A crystal with a mean nearest-neighbour distance of 2.407 Å (tolerance 0.050 Å) is sought among 14 crystals that contain germanium. Each candidate is calculated in turn, using PET-MAD-S 1.6 in UPET. Candidates and their mean atomic masses, known in advance:

```json
[
  {"candidate": "Ba4Mg2In2Si3Ge", "structure": "Fmm2", "mean atomic mass (u)": 82.0},
  {"candidate": "SiGe3", "structure": "P-4m2", "mean atomic mass (u)": 61.5},
  {"candidate": "Sc2AgGeN4", "structure": "P-6m2", "mean atomic mass (u)": 40.8},
  {"candidate": "TiMoGe2", "structure": "P4mm", "mean atomic mass (u)": 72.3},
  {"candidate": "GeBi2Te2S2", "structure": "I-4m2", "mean atomic mass (u)": 115.7},
  {"candidate": "Ge7Pb", "structure": "Pmm2", "mean atomic mass (u)": 89.5},
  {"candidate": "GeSnC14", "structure": "Imm2", "mean atomic mass (u)": 22.5},
  {"candidate": "RuGe2", "structure": "Cmce", "mean atomic mass (u)": 82.1},
  {"candidate": "TiGeN2O", "structure": "Cm", "mean atomic mass (u)": 32.9},
  {"candidate": "MoGe2", "structure": "I4/mmm", "mean atomic mass (u)": 80.4},
  {"candidate": "Ge3SnTe4", "structure": "Pmmm", "mean atomic mass (u)": 105.9},
  {"candidate": "TaNbW2Si6Ge2", "structure": "Pc", "mean atomic mass (u)": 79.6},
  {"candidate": "TiTaSiGe", "structure": "Pmn2_1", "mean atomic mass (u)": 82.4},
  {"candidate": "YRe2GeC", "structure": "Cmcm", "mean atomic mass (u)": 109.2}
]
```

Earlier results for crystals that contain germanium show that those with a higher mean atomic mass mostly have a larger mean nearest-neighbour distance. This trend, which holds for crystals that contain germanium, was used to guide the choice. The first candidate is Ge3SnTe4. Its mean nearest-neighbour distance comes out as 3.002 Å. Above target, hence a candidate with a lower mean atomic mass: SiGe3 (mean atomic mass 61.5 u) gives 2.421 Å. Result accepted: SiGe3, with 2.421 Å against a target of 2.407 Å, after two runs in all.